This section reports on a search among 10 crystals that contain lanthanum for one with a density of 4.859 g/cm³, with a tolerance of 0.100 g/cm³. Each candidate is calculated in turn with PBE in VASP 6.6.1.

The search can draw on the mean atomic mass, which is known for each candidate and listed below.

```
candidate  structure  mean atomic mass (u)
LaH        CsCl type                  70.0
LaTe4          P-43m                 129.9
LaH        rock salt                  70.0
LaAl3N2         R-3m                  41.3
La3Hf          Fm-3m                 148.8
LaO4           P-4m2                  40.6
La5PdBr2      P6/mmm                 120.1
La2O            P2/m                  97.9
LaHfO           P3m1                 111.1
LaYN2           P6mm                  64.0
```

The choice among the candidates draws on earlier results for crystals that contain lanthanum, in which those with a higher mean atomic mass mostly also have a higher density.

The first candidate is LaHfO, whose density comes out as 8.583 g/cm³. As the value is too high, the search moved to a lower mean atomic mass, taking LaO4 (40.6 u). The outcome was 3.074 g/cm³. From a linear estimate through the last two points, a mean atomic mass of about 63.4 u is expected to meet the target. LaYN2, with 64.0 u, lies closest, and it gave 5.441 g/cm³. The result lies above the target. Accordingly, LaAl3N2 was selected, whose mean atomic mass of 41.3 u is lower. Its calculation yielded 4.469 g/cm³. The search is complete, and it has not produced a match. Taking the results to date and the guiding rule into account, the mean atomic mass of the wanted crystal should be between 41.3 u and 64.0 u. The untried candidates do not include any with a value in that interval. The closest result obtained was 4.469 g/cm³, for LaAl3N2.